### Choice of biaxial strain in the (001) plane for a required volume per atom in LaRu4P12 (Im-3)

Task: find the biaxial strain in the (001) plane at which the volume per atom of LaRu4P12 (Im-3) reaches 15.52 Å³, within 0.02 Å³. Calculations use PBE in VASP. Runs are possible at -1.5, -1, -0.5 and 0 % only.

First run, at 0 %: 15.66 Å³. The value so far is too high. Since stretching a crystal usually gives it more volume, the next setting is -0.5 %. It gives 15.56 Å³. The change helped but fell short. A run further out, at -1.5 %, gives 15.35 Å³. Bracket: -1.5 % to -0.5 %. Next setting inside the bracket: -1 %. Result: 15.46 Å³. No setting meets the tolerance. The target 15.52 Å³ lies between the results for -1 % and -0.5 %, two neighbouring settings. Neither is close enough. The nearest is -0.5 %, with 15.56 Å³. A straight line between the two results reaches the target at about -0.70 %.

The table gives every run described above, in order of execution.

\begin{tabular}{lr}
\hline
strain (\%) & volume per atom (Å³) \\
\hline
0 & 15.66 \\
-0.5 & 15.56 \\
-1.5 & 15.35 \\
-1 & 15.46 \\
\hline
\end{tabular}